9 crystals that contain lead. Looking for a band gap of 0.9 eV (within 0.1 eV). One calculation per candidate, PBE in CP2K. Before these runs, all structures were relaxed with PBEsol.

Table of candidates with their known mean atomic mass:

```
candidate     structure  mean atomic mass (u)
HfGe3Pb5C3         P3m1                122.37
TaGaPb2N4          P4mm                 90.14
Cs2Pb2Br3Cl3       P4mm                102.63
Ca2ZrPbO6         Fm-3m                 47.46
CaSn2PbO6          P4mm                 58.07
PbS2O5           P2_1/c                 43.91
HfRuPb2O6        P4/mmm                 79.00
HfAl2PbO6        P4/mmm                 53.56
Fe2SnPbO6            R3                 53.36
```

We pick using a trend seen before in crystals that contain lead. Those with a higher mean atomic mass mostly have a smaller band gap. The trend is not assumed beyond crystals that contain lead.

First calculation, Ca2ZrPbO6: 3.0 eV. Too high. Next comes Cs2Pb2Br3Cl3, whose mean atomic mass is higher at 102.63 u. Its result is 1.5 eV. The value is too high. With a higher mean atomic mass of 122.37 u, HfGe3Pb5C3 is next and gives 0.0 eV. End of search. Going by the results and the rule used, the mean atomic mass we want is between 102.63 u and 122.37 u. No candidate left to try is in that window. Nearest so far: Cs2Pb2Br3Cl3 (1.5 eV).